The question is at which biaxial strain in the (0001) plane the volume per atom of NiS (R3m) reaches 13.887 Å³, within 0.030 Å³. Calculations with PET-MAD-S 1.6 in UPET are used to answer it. Runs can be carried out at -2, -1, 0, +1 and +2 %, and at no other setting.

The search begins at +2 %, which yields 13.979 Å³. Because stretching a crystal usually gives it more volume, the search can respond to a value that is too high in a definite way. It continues with 0 %. That run gives 13.661 Å³. Fitting a straight line through the last two runs suggests about +1.4 %. At +1 %, the nearest available setting, the value is 13.824 Å³. The search ends without a setting inside the tolerance. The target of 13.887 Å³ falls between the results for the adjacent settings +1 % and +2 %. The better of these is +1 %, which gives 13.824 Å³. Interpolating linearly between them gives roughly +1.4 %.